I need the pressure at which PbSe (rock salt) has a lattice parameter a of 6.062 Å, with a tolerance of 0.010 Å. To find it I ran r2SCAN calculations in GPAW 26.7.0 at several settings. For this check, calculations are possible at 0, 2, 4 and 6 GPa only, and I cannot add intermediate settings.

A first calculation at 0 GPa yields 6.170 Å. Status: the value is too high. From physics, pressure usually shortens the lattice parameters. I therefore ran 2 GPa next, which returned 6.097 Å. Since the change went the right way but fell short, the next setting is 6 GPa, further along. Result: 5.979 Å. A linear estimate from the last two points puts the target near 3.2 GPa. I ran the closest setting, 4 GPa, and got 6.034 Å. I have to report that none of the settings fits. 2 GPa and 4 GPa are neighbours and bracket 6.062 Å, but both are outside tolerance. Of the two, 4 GPa is closer at 6.034 Å. A linear estimate between them gives about 3.1 GPa.